Goal: the pressure at which BeAl (WC type) has a volume per atom of 12.3 Å³, within 0.1 Å³. Calculations with PBE in Quantum ESPRESSO. Only 0, 2, 4, 6 and 8 GPa are available as settings.

The first setting, 6 GPa, gives 12.1 Å³. So far the value is too low. It is known that pressure lowers the volume per atom, so the next run uses 4 GPa and gives 12.3 Å³. That meets the target of 12.3 Å³ within tolerance after two runs. Search complete.